Which crystal has a minimum direct gap of 2.5 eV, within 0.1 eV? There are 12 crystals that contain aluminium to choose from. We calculate the minimum direct gap for one at a time, with PBEsol in VASP.

Each candidate's mean nearest-neighbour distance is known from earlier calculations and is shown in the table.

| candidate | structure | mean nearest-neighbour distance (Å) |
|---|---|---|
| AlGa2As2P | C2 | 2.396 |
| ScAl3N4 | Cm | 1.912 |
| Sc3AlB2N6 | Cm | 1.699 |
| AlGa5In2N8 | Cm | 1.951 |
| Al2GaBP4 | P3m1 | 2.213 |
| AlGa4In2N7 | Imm2 | 1.985 |
| Al6AsP5 | Pm | 2.373 |
| Al4Sb3As | Amm2 | 2.574 |
| Al3Ga2Sb4As | R3m | 2.595 |
| MgAl4GeN6 | Cm | 1.877 |
| YAl2Ga2InSb6 | Cm | 2.690 |
| Sc2AlN3 | Imm2 | 1.973 |

To choose, we look at earlier results for crystals that contain aluminium. There, a smaller minimum direct gap mostly goes with a larger mean nearest-neighbour distance.

Start with Al4Sb3As. Its minimum direct gap is 0.4 eV. We are too low. A crystal with a smaller mean nearest-neighbour distance should help. AlGa4In2N7 has 1.985 Å and gives 0.8 eV. The value falls short of the target. Next is MgAl4GeN6, with a smaller mean nearest-neighbour distance, namely 1.877 Å. The calculation gives 3.2 eV. Fit a straight line to the last two results. The target then lies at a mean nearest-neighbour distance of roughly 1.909 Å. So we take ScAl3N4, whose mean nearest-neighbour distance is 1.912 Å. It gives 3.7 eV. The value for ScAl3N4 went away from the target. The mean nearest-neighbour distance is clearly not the only factor. The search continues. We are too high. A crystal with a larger mean nearest-neighbour distance should help. Sc2AlN3 has 1.973 Å and gives 2.5 eV. So this is the crystal we wanted. The search took five runs.